The biaxial strain in the (0001) plane is sought at which the Poisson's ratio of CaMg2N2 (P-3m1) reaches 0.228, within 0.001. This is answered by calculations with PBEsol in Quantum ESPRESSO. Only the settings -2.4, -1.6, -0.8 and 0 % are available for runs.

At 0 %, a first value of 0.209 is obtained. Too low a value was returned by the first run. That run had been made at an extreme setting. For this reason the remaining candidates all lie on one side, and −1.6 % is taken next. The result is 0.222. The target is placed at about −2.34 % by a straight line through the last two runs. The run at −2.4 %, the nearest setting, gives 0.228. The result is close enough to 0.228, and the search is complete.

The following table shows all runs described so far. Earlier runs are placed first.

| strain (%) | Poisson's ratio |
|---|---|
| 0 | 0.209 |
| −1.6 | 0.222 |
| −2.4 | 0.228 |